We look for the pressure that brings the volume per atom of LaAgSO (P3m1) to 21.530 Å³, with a tolerance of 0.020 Å³, using PBEsol calculations in SIESTA 5.4.2. Calculations are possible at 0, 0.5, 1 and 1.5 GPa, but not at any setting in between.

The first run, at 0 GPa, gives 21.656 Å³. The current value is too high, and pressure lowers the volume per atom. This points towards 1 GPa, where the result is 21.402 Å³.

A straight line through the last two runs reaches the target at about 0.50 GPa. The nearest available setting is 0.5 GPa, which gives 21.527 Å³. This result is close enough to the target, so no further runs are needed.